We want the strain along [0001] under uniaxial stress at which EuAl2Si2 (P-3m1) has a volume per atom of 21.379 Å³, with a tolerance of 0.010 Å³. Each run is a PBE calculation in VASP. Only the following settings can be used in a run: 0, +0.5, +1 and +1.5 %.

Run 1 is at +1 % and gives 21.445 Å³. The next run uses +0.5 % and gives 21.378 Å³. This choice follows from two facts: the value so far is too high, and stretching a crystal usually gives it more volume. This is within the tolerance, so the search ends.